### Adjustment of biaxial strain in the (001) plane to a target band gap in Si2GeN4 (Imma)

This section determines, by calculation with GFN1-xTB in tblite, the biaxial strain in the (001) plane that gives Si2GeN4 (Imma) a band gap of 1.32 eV to within 0.01 eV. At settings other than -2.4, -1.6, -0.8 and 0 %, no runs could be done.

At 0 %, the first calculation yields 1.29 eV.
The first run was made at one end of the available range of settings, and its value was too low. Only settings on one side therefore remain, and the next run, at -0.8 %, gives 1.32 eV.
This result is close enough to the target of 1.32 eV, so the search stops here, after two runs in total.